For GaAlSb2 (I-42d), a band gap of 0.578 eV is wanted, with a tolerance of 0.020 eV. The thickness of a film with (110) faces is changed from run to run, and the band gap is calculated each time with PBEsol in the unnamed plane-wave code. It should be kept in mind that runs are possible at 4.3, 8.7, 13 and 17.4 Å and at no other settings.

At 17.4 Å, the first run gives 0.528 eV. The first run was made at an end of the range, and the value obtained was too low. Only the settings on one side therefore remain, so 8.7 Å is tried next. It gives 0.590 eV. The difference from the target, 0.578 eV, is now within the tolerance, so the search can be ended.